Searching crystals of space group P2 for a target mean nearest-neighbour distance

The search asks which of 11 crystals of space group P2 has a mean nearest-neighbour distance of 1.888 Å, within 0.030 Å. The mean nearest-neighbour distance is calculated with r2SCAN in VASP, one candidate at a time.

Each candidate's mean atomic mass was already known, and these values are collected below.

```
candidate    mean atomic mass (u)
ZrTiTa4Si12                  66.7
ZrWSi4                       64.6
LuScNb2O8                    44.5
TiTaWSi6                     64.6
SiGe3O8                      31.2
Zr3WSi5Ge3                   68.0
ZrTiV4Si12                   37.8
Ge3SnO8                      38.7
YTaNbAlO8                    43.1
ZrTiNb4Si12                  47.1
HfTiSi2O8                    34.2
```

The choice of candidates followed a trend seen in earlier results for crystals of space group P2, where a higher mean atomic mass mostly comes with a larger mean nearest-neighbour distance.

The search starts with ZrTiTa4Si12, whose mean nearest-neighbour distance comes out at 2.563 Å. The result is too high. A crystal with a lower mean atomic mass is chosen next, namely Ge3SnO8, with 38.7 u, and the calculation gives 1.887 Å. This crystal is the one that was looked for, and the search stopped here.